Which of the crystals that contain carbon has the wanted band gap?

Which of 13 crystals that contain carbon has a band gap of 1.55 eV, to within 0.08 eV? We calculate the band gap for one candidate at a time, using HSEsol in VASP. We start from structures that had already been relaxed with PBEsol.

The mean atomic mass is already known for every candidate and is listed in the table below.

| candidate | structure | mean atomic mass (u) |
|---|---|---|
| YRh3C | Pm-3m | 81.93 |
| SrFeCO2 | P4/mmm | 37.49 |
| TiSnC2 | P-4m2 | 47.65 |
| Al2CS | R3m | 24.51 |
| Sb6C5O5 | Cm | 54.41 |
| HfC | zinc blende | 95.25 |
| B4C3 | R-3m | 11.32 |
| Sb6Se5C5 | Cm | 74.09 |
| SiPbC2 | P3m1 | 64.83 |
| TiSi2C3 | P3m1 | 23.34 |
| TiSiC2 | P-4m2 | 24.99 |
| TiSiC2 | R3m | 24.99 |
| MnCN2 | P-6m2 | 23.74 |

For crystals that contain carbon, earlier results indicate that mean atomic mass and band gap mostly run against each other. A higher mean atomic mass tends to mean a smaller value of band gap, and we let this steer the search.

1. The search opens with SiPbC2, whose band gap is 1.22 eV.
2. The value lies below the target, so the next candidate should have a lower mean atomic mass. We take Sb6C5O5, with 54.41 u, and obtain 0.57 eV.
3. Contrary to our rule of thumb, Sb6C5O5 takes us further from the target. Clearly the mean atomic mass does not decide everything, and the search goes on. Since the result is too low, we choose TiSi2C3, whose mean atomic mass of 23.34 u is lower. The calculation gives 1.95 eV.
4. A straight line through the last two results puts the target at a mean atomic mass of about 32.35 u. Of the candidates left, SrFeCO2 comes nearest with 37.49 u, and it gives 0.00 eV.
5. We are below the target and therefore move to a lower mean atomic mass. For MnCN2, at 23.74 u, we find 2.51 eV.
6. The value lies above the target, so the next candidate should have a higher mean atomic mass. We take TiSiC2 (P-4m2), with 24.99 u, and obtain 1.54 eV.

This is the crystal we were looking for, and it took six runs to find it.